Screening crystals of three elements for one particular maximum zone-centre phonon frequency without LO shift

Among 8 crystals of three elements, we look for a maximum zone-centre phonon frequency without LO shift of 634.4 cm⁻¹, within 10.0 cm⁻¹. Calculations with r2SCAN in VASP 6.6.1 handle one candidate at a time. Previous work has computed the mean nearest-neighbour distance for each candidate. The table collects these values.

| candidate | structure | mean nearest-neighbour distance (Å) |
|---|---|---|
| Ga2SbP | P-4m2 | 2.4677 |
| Nb2GeC | P6_3/mmc | 2.3373 |
| LaAgO2 | R-3m | 2.1371 |
| TlBiS2 | R-3m | 2.9371 |
| KHgSb | P6_3mc | 3.0483 |
| PbTiO3 | cubic perovskite | 2.1269 |
| Sr2CuO3 | Immm | 2.1385 |
| LaTiO3 | cubic perovskite | 2.1304 |

For crystals of three elements, the mean nearest-neighbour distance and the maximum zone-centre phonon frequency without LO shift tend to move in opposite directions. Earlier results show that a larger mean nearest-neighbour distance mostly means a lower maximum zone-centre phonon frequency without LO shift. The search follows that hint.

First up is KHgSb, with a result of 130.8 cm⁻¹.

That is too low, so the next candidate should have a smaller mean nearest-neighbour distance. The choice is LaTiO3, whose mean nearest-neighbour distance is 2.1304 Å. It gives 635.7 cm⁻¹.

That makes this crystal the answer. It took two runs to find it.